Calculations with mBJ in VASP are used to find, among 9 crystals of space group Pm, a crystal whose effective hole mass equals 0.32 mₑ to within 0.05 mₑ. Only one candidate is calculated at a time. The structures used here were obtained from a previous relaxation with PBE. Earlier calculations provide the band gap of every candidate, as summarised in the table below.

```
candidate,band gap (eV)
Mg3Zn4CdTe8,2.3
Cd5HgTe3S3,1.1
Mg3Zn4CdSe8,2.8
ZrSi2GeO8,2.7
ZnCd2HgTe2Se2,1.1
AlBP2,1.4
Al2Ga2AsP3,2.2
Mg3Zn4CdS8,3.7
Mg3Zn4CdO8,3.0
```

The choice of the next candidate was guided by earlier results for crystals of space group Pm, according to which the effective hole mass mostly rises with the band gap.

The search is started with Mg3Zn4CdSe8, which gives 0.59 mₑ. As the value exceeds the target, a candidate with a smaller band gap is chosen, namely Mg3Zn4CdTe8 (2.3 eV), which yields 0.47 mₑ. Assuming a linear relation between the last two points, the target corresponds to a band gap of roughly 1.7 eV. Among the candidates left, AlBP2 is closest at 1.4 eV, and it yields 0.42 mₑ. This result is too high, so a crystal with a smaller band gap is taken next: Cd5HgTe3S3, with a band gap of 1.1 eV. It gives 0.37 mₑ. This crystal is thus the one sought, and no further candidates were calculated. In total, four runs were made.